This search finds the pressure that brings the lattice parameter a of BiSbO4 (P-4m2) to 3.611 Å, with a tolerance of 0.006 Å. All runs were done with r2SCAN in the unnamed code. Only the settings 0, 5, 10 and 15 GPa can be used here, so any value in between has to be judged from these runs.

At 5 GPa, the result is 3.593 Å. At this point the result is too low. It is known that pressure usually shortens the lattice parameters. Following that, the next run uses 0 GPa, and the value there is 3.622 Å. The search ends without a match. Settings 0 GPa and 5 GPa are adjacent and bracket the target of 3.611 Å, yet both miss the tolerance. Of the two, 0 GPa comes closest with 3.622 Å. Interpolating linearly between them puts the target at roughly 1.9 GPa.